Task: among 9 crystals of space group P2_1/m, find one with a formation energy of -1.03 eV/atom ± 0.08 eV/atom. Each candidate is calculated separately with PBEsol in VASP 6.6.1. Earlier calculations give the following mean nearest-neighbour distances for the candidates.

| candidate | mean nearest-neighbour distance (Å) |
|---|---|
| GeSn2O3 | 2.0883 |
| HfSn2N4 | 2.0382 |
| Si4Ge3Sn | 2.3952 |
| WMoO6 | 1.8179 |
| BaHfAl2O6 | 1.8686 |
| NbMo | 2.7276 |
| HfMoS3 | 2.4491 |
| Ni2SiGe | 2.2917 |
| Sc2InN3 | 2.2264 |

In earlier results for crystals of space group P2_1/m, mean nearest-neighbour distances and formation energies mostly rise together: a larger mean nearest-neighbour distance, a higher formation energy. The selection follows this trend.

BaHfAl2O6 comes first and gives -2.95 eV/atom. Below the target. Next is HfMoS3, whose mean nearest-neighbour distance is larger at 2.4491 Å, with a result of -1.24 eV/atom. Too low, so next comes a crystal with a larger mean nearest-neighbour distance: NbMo, at 2.7276 Å. It gives -0.09 eV/atom. The search stops here. To reach the target of -1.03 eV/atom, the crystal should have a mean nearest-neighbour distance between 2.4491 Å and 2.7276 Å. No untried candidate lies in this window. The nearest value came from HfMoS3: -1.24 eV/atom.